The exercise asked at which biaxial strain in the (0001) plane the volume per atom of ZrTaCN (P3m1) reached 11.61 Å³, within 0.01 Å³. Calculations with PBE in VASP were used to answer it. The available settings were -1.5, -1, -0.5 and 0 %, and no calculations were made between or beyond them.

We began at 0 % and obtained 11.70 Å³. The result so far was too high. Since stretching a crystal usually gives it more volume, the next run used −0.5 %, which gave 11.61 Å³. This fell within the tolerance, so the search was complete after two runs.